# BaYSe2F (P4/mmm): finding the biaxial strain in the (001) plane that gives the wanted mean nearest-neighbour distance

The question here is which biaxial strain in the (001) plane gives BaYSe2F (P4/mmm) a mean nearest-neighbour distance of 2.6789 Å, within 0.0020 Å. I calculated it with rev-vdW-DF2 in CP2K. The only settings available for runs are -3, -2, -1 and 0 %.

At 0 % the result is 2.7034 Å. The result so far is too high. Since stretching a crystal usually moves its atoms apart, I moved to −1 %, which gives 2.6906 Å.

A straight line through the last two runs reaches the target at about −1.9 %. The nearest setting available is −2 %, which gives 2.6781 Å. That is close enough to 2.6789 Å, so I ended the search here.

I have put every run from the steps above into the following table, in the order they were made.

| strain (%) | mean nearest-neighbour distance (Å) |
|---|---|
| 0 | 2.7034 |
| −1 | 2.6906 |
| −2 | 2.6781 |